# Screening crystals that contain antimony for a target value of the mean nearest-neighbour distance

From 10 crystals that contain antimony, a crystal is to be identified whose mean nearest-neighbour distance is 2.03 Å, within 0.03 Å. The mean nearest-neighbour distance is obtained one candidate at a time from SevenNet-l3i5 calculations in SevenNet 0.13.0. The mean atomic mass is known for every candidate and is given in the following table.

\begin{tabular}{lr}
\hline
candidate & mean atomic mass (u) \\
\hline
Ni4SbAs3 (Pmm2) & 72.66 \\
Ge3Sb4 (P31c) & 100.70 \\
AlGaInSb3 (P3m1) & 96.13 \\
SbAs (C2/m) & 98.34 \\
Ag2Sb2Te3Se (I4/mmm) & 115.13 \\
Ga3Sb2P (Imm2) & 80.61 \\
MgBiSbO6 (P4\_2nm) & 50.12 \\
In3SbAsP (Pmm2) & 95.35 \\
B5SbN6 (P3m1) & 21.65 \\
Sb3S4 (P6\_3/m) & 70.50 \\
\hline
\end{tabular}

Among crystals that contain antimony, a higher mean atomic mass has in earlier results mostly gone with a larger mean nearest-neighbour distance, and the search is guided accordingly.

Starting with Ge3Sb4, the calculated mean nearest-neighbour distance is 2.70 Å. The result lies above the target. The next choice is therefore MgBiSbO6, whose mean atomic mass of 50.12 u is lower. Its result is 2.04 Å. As this agrees with the target value of 2.03 Å within the tolerance, this crystal is the one sought.